Finding the share of Cr replaced by Ru that gives TaCrN (P4/nmm) the wanted lattice parameter c

For TaCrN (P4/nmm), we search for the share of Cr replaced by Ru that gives a lattice parameter c of 7.795 Å within 0.040 Å, calculating each setting with mBEEF in VASP 6.6.1. Keep in mind that calculations are available only at 0, 25, 50, 75 and 100 %, so the answer has to be one of these settings.

The first run, at 50 %, gives 7.542 Å.

This is too low, and one run does not tell us which way to go. A second run at 100 % gives 7.901 Å.

From the last two runs, a linear estimate gives roughly 85 %. The closest available choice is 75 %, where we find 7.713 Å.

The search ends without a match. The neighbouring settings 75 % and 100 % give results on either side of 7.795 Å, and both fall outside the tolerance. Of the two, 75 % comes closest, at 7.713 Å. Interpolating linearly between them puts the target at about 86 %.